Searching crystals that contain sulfur for a given Fermi velocity

Out of 9 crystals that contain sulfur, which one has a Fermi velocity of 5.701 ×10⁵ m/s, within 0.100 ×10⁵ m/s? We calculate Fermi velocity one candidate at a time with PBEsol in FLEUR. Before any of this, the crystal structures were relaxed using r2SCAN. The table below gives the mean atomic mass for all candidates, known in advance.

```
candidate    structure  mean atomic mass (u)
NbS            WC type                 62.48
CuSbS2             R3m                 62.36
PtS        zinc blende                113.57
MgZnS2          P4/mmm                 38.45
VS             WC type                 41.50
WS             WC type                107.95
PtS          rock salt                113.57
CuS        zinc blende                 47.80
TaS            WC type                106.50
```

For crystals that contain sulfur, a higher mean atomic mass has mostly gone with a higher Fermi velocity in earlier results, so that's a useful guide here.

We start with CuSbS2, and its Fermi velocity comes out at 4.588 ×10⁵ m/s. This is too low. A crystal with a higher mean atomic mass is next. This is NbS, with a mean atomic mass of 62.48 u. It gives 5.656 ×10⁵ m/s. This one meets the target of 5.701 ×10⁵ m/s within the tolerance, which makes it the crystal we were after.